At which biaxial strain in the (11-20) plane does the mean nearest-neighbour distance of Sn (P6_3/mmc) come to 2.813 Å, within 0.002 Å? This is answered with calculations in VASP, using PBEsol. The available settings are limited to -0.8, 0, +0.8 and +1.6 %.

A first calculation at 0 % yields 2.826 Å.

The last value was too high. It is known that stretching a crystal usually moves its atoms apart. We therefore try -0.8 %. With this setting the result is 2.812 Å.

That meets the target of 2.813 Å. No further runs are needed.

Between the runs, the value would be exactly 2.813 Å at about -0.743 %, by interpolation.